Which biaxial strain in the (001) plane puts the band gap of TiSiO4 (C2) at 4.00 eV, allowing 0.01 eV either way? Runs with PBEsol in the unnamed plane-wave code provide the answer. Runs were possible at a fixed set of values, namely -1, 0, +1 and +2 %.

A first run at 0 % returns 3.94 eV.

The result lies below the target. A second run, at -1 %, is needed to find the direction. It yields 4.00 eV. The value falls within the tolerance. With two runs, the search is complete.